The goal is a volume per atom of 25.925 Å³ for Sn2SeS (R-3m), with a tolerance of 0.020 Å³, and the setting we vary is the biaxial strain in the (11-20) plane. Each run is a PET-OMat-S calculation in UPET 0.3.1. The set of possible runs is limited to -1.5, -1, -0.5 and 0 %.

We start at 0 % and get 26.364 Å³. The value so far is too high. We know that stretching a crystal usually gives it more volume, so the next setting should lie on the side that corrects this. That points to -1 %, which gives 26.078 Å³. If we draw a straight line through the last two runs, it reaches the target at about -1.53 %. The nearest setting we can use is -1.5 %, and that gives 25.933 Å³. So the result falls within the tolerance, and the search is finished after three runs.